The aim is a volume per atom of 20.35 Å³ for GaAlP2 (P-4m2), within 0.02 Å³. The strain along [100] under uniaxial stress required is searched for with PBEsol+D3(BJ) in GPAW 26.7.0. Calculations are available for -1.5, 0, +1.5 and +3 % only.

The search is started at -1.5 %, which gives 19.95 Å³. It is known that stretching a crystal usually gives it more volume. As the current value is too low, +1.5 % is run next and gives 20.23 Å³. The target is estimated at about +2.8 % by a straight line through the last two points. A run at +3 %, the nearest available setting, gives 20.35 Å³. This result lies within the tolerance, so no further runs are made.